The aim is to find the biaxial strain in the (010) plane at which AlH3 (Pnnm) has a density of 1.438 g/cm³, to within 0.005 g/cm³. Calculations were carried out with PET-OMat-S+D3(BJ) in UPET 0.3.1. Only the following settings can be computed: -4.5, -3, -1.5 and 0 %.

The first run, at 0 %, gives 1.340 g/cm³. The result up to this point is too low. Given that stretching a crystal usually lowers its density, the setting -3 % is taken next, and it gives 1.403 g/cm³.

A straight line through the last two runs reaches the target at about -4.7 %. The nearest available setting, -4.5 %, gives 1.437 g/cm³. This agrees with the target of 1.438 g/cm³ within the tolerance, and the search ends after three runs.